The aim is to identify the pressure for which AlH3 (R-3c) exhibits an effective hole mass of 1.04 mₑ within 0.02 mₑ. The calculations employ PBEsol as implemented in Quantum ESPRESSO 7.5. Runs could be performed exclusively at 0, 5, 10, 15 and 20 GPa, and no intermediate settings were considered.

An initial calculation at 10 GPa yields 0.73 mₑ. Because the value is too low and one run alone does not reveal which way to proceed, a second calculation at 20 GPa is carried out. It returns 0.59 mₑ. Reversing direction after the unfavourable step, we perform a run at 5 GPa, which gives 0.92 mₑ. A linear estimate based on the last two runs places the target near −0.5 GPa. The closest available setting is 0 GPa, which yields 1.04 mₑ. With this result inside the tolerance, the search is complete after four runs in total.